Finding the pressure that gives TiSe2 (CdI2 type) a chosen density

We want to know at which pressure the density of TiSe2 (CdI2 type) reaches 5.826 g/cm³, within 0.010 g/cm³. We answer this with LDA calculations in GPAW. Runs are available at 0, 0.5, 1, 1.5 and 2 GPa and at no other settings.

The search opens with a run at 1 GPa, which gives 5.881 g/cm³.

The value obtained so far is too high. Since pressure raises the density, the next run uses 0 GPa, which gives 5.770 g/cm³.

At 0.5 GPa, the available setting closest to the linear estimate of 0.50 GPa from the last two runs, the result is 5.827 g/cm³.

With this result inside the tolerance, we stop after three runs.